## Finding the biaxial strain in the (11-20) plane at which GaInO3 (R3c) reaches a target mean nearest-neighbour distance

At which biaxial strain in the (11-20) plane does the mean nearest-neighbour distance of GaInO3 (R3c) come to 1.9716 Å, within 0.0006 Å? This was determined from LDA calculations in CP2K 2026.2. Only the settings -1.6, -0.8, 0, +0.8 and +1.6 % are accessible in the present set of runs.

At −1.6 %, the initial calculation yields 1.9583 Å. At this stage the result was too low. It is known that stretching a crystal usually moves its atoms apart, so 0 % was chosen next, giving 1.9702 Å. The last step went in the right direction but not far enough, so we continued to +1.6 %, which gives 1.9733 Å. At +0.8 %, the setting closest to the linear estimate of +0.72 %, the result is 1.9719 Å. The result agrees with the target of 1.9716 Å within the tolerance, so the search stopped here.